# Which strain along [110] under uniaxial stress gives MgSiP2 (I-42d) the wanted band gap

At what strain along [110] under uniaxial stress does the band gap of MgSiP2 (I-42d) reach 2.20 eV, within 0.01 eV? Calculations with TASK in GPAW 26.7.0 answer the question. These calculations start from structures relaxed with r2SCAN. Runs were possible at a fixed set of values, namely -2, -1, 0, +1 and +2 %.

The first run, at 0 %, gives 2.16 eV. So far the value is too low. To learn which way to move, we also run at +1 %. That gives 2.11 eV. Drawing a straight line through the last two results points to about -0.8 %. The closest setting we can use is -1 %. It gives 2.20 eV. This result is close enough to the target of 2.20 eV. The search is over after three runs.

All of the calculations described so far appear below. They are listed in the order they were run.

\begin{tabular}{lr}
\hline
strain (\%) & band gap (eV) \\
\hline
0 & 2.16 \\
1 & 2.11 \\
-1 & 2.20 \\
\hline
\end{tabular}